# Screening crystals that contain arsenic by electronic permittivity

Among 11 crystals that contain arsenic, I search for an electronic permittivity of 9.2 within 0.6, using PBEsol in VASP for one candidate after another.

The table gives the band gap of each candidate, taken from earlier calculations.

| candidate | band gap (eV) |
|---|---|
| ScNiAs (half-Heusler) | 0.47 |
| AlAsO4 (I-4) | 4.38 |
| TiRhAs (half-Heusler) | 0.81 |
| Al4As3P (R3m) | 1.27 |
| LiAl3As2Se2 (P-4m2) | 1.76 |
| CaBiAsO6 (P312) | 1.62 |
| Na3AsS4 (P-43m) | 2.72 |
| BaBiAsO6 (P312) | 1.70 |
| ScAs (zinc blende) | 1.48 |
| InAsS4 (I-4) | 1.69 |
| Al3SbAs2 (Cmc2_1) | 1.38 |

For crystals that contain arsenic, a larger band gap has mostly gone with a lower electronic permittivity in earlier results, and this guided my choice.

1. My first calculation is for TiRhAs and gives 18.6.
2. To bring the value down, I pick Na3AsS4, with a larger band gap (2.72 eV), and get 2.3.
3. A straight line through the last two results puts the target at a band gap of about 1.91 eV. Of the remaining candidates, LiAl3As2Se2 comes nearest (1.76 eV), and it gives 7.0.
4. A linear estimate gives a band gap of about 1.31 eV. The nearest remaining candidate is Al4As3P with 1.27 eV, and its result is 9.2.

This is the crystal I was looking for.